# MgZn2SnO4 (Cm): setting the volume per atom by means of the strain along [001] under uniaxial stress

The question is at which strain along [001] under uniaxial stress the volume per atom of MgZn2SnO4 (Cm) reaches 12.69 Å³, within 0.01 Å³. Calculations with rev-vdW-DF2 in VASP provide the answer. Only the settings 0, +1.5, +3 and +4.5 % can be examined, as the runs are restricted to these values.

The first calculation, at 0 %, gives 12.53 Å³. Because stretching a crystal usually gives it more volume, a result that is too low points to the side of the range where +3 % lies, and the run at that setting gave 12.69 Å³. This is close enough to the target of 12.69 Å³, and the search ended after two runs.